The share of Ge replaced by Si is varied until the volume per atom of Ge (diamond) comes to 20.41 Å³, within 0.10 Å³. The runs use Tersoff in LAMMPS 22 Jul 2025. The available settings are 0, 25, 62.5, 87.5 and 100 %, and no others can be run.

The first setting is 0 %, and it gives 22.63 Å³. The result of the first run, taken at an end of the available settings, is too high. This leaves the settings on one side only. With 25 %, the calculation gives 21.94 Å³.

A straight line through the last two runs reaches the target at about 80 %. The nearest available setting is 87.5 %, which gives 20.34 Å³. This is within the tolerance. The search is complete.

The runs above are gathered in one table, in the order of calculation.

```
share replaced (%),volume per atom (Å³)
0,22.63
25,21.94
87.5,20.34
```